A search among crystals that contain indium for a chosen Young's modulus

Here the question is which of 11 crystals that contain indium reaches a Young's modulus of 218.58 GPa, give or take 7.00 GPa. The Young's modulus is computed for one candidate at a time, with PET-OMAD-S in UPET 0.3.1.

The formation energy of each candidate is known from earlier calculations and is listed in the table below.

```
candidate      structure  formation energy (eV/atom)
Ga3In2AuBi6         P3m1                        0.12
Ga2In4As3P3         P3m1                       -0.22
Ga3In3SbAs2P3         Cm                       -0.18
AlGa3InN5             P1                       -0.64
Ga4In3Sb7            R3m                       -0.08
ScIn2N3             P3m1                       -0.58
AlInBi2             P3m1                        0.10
Sc4Ga3InN8          P2/m                       -1.02
ZrHfIn2           Pmc2_1                       -0.16
In2BiAs            I-42d                       -0.06
Ga2In5Sb7            R3m                       -0.07
```

For crystals that contain indium, earlier results suggest that the Young's modulus is mostly lower where the formation energy is higher. We use this as a guide.

We start with Sc4Ga3InN8, which gives 302.57 GPa.

Because the last result is too high, the next choice is AlGa3InN5, a crystal with a higher formation energy (-0.64 eV/atom). It gives 220.36 GPa.

This crystal meets the target within the tolerance, and no further candidates need to be checked.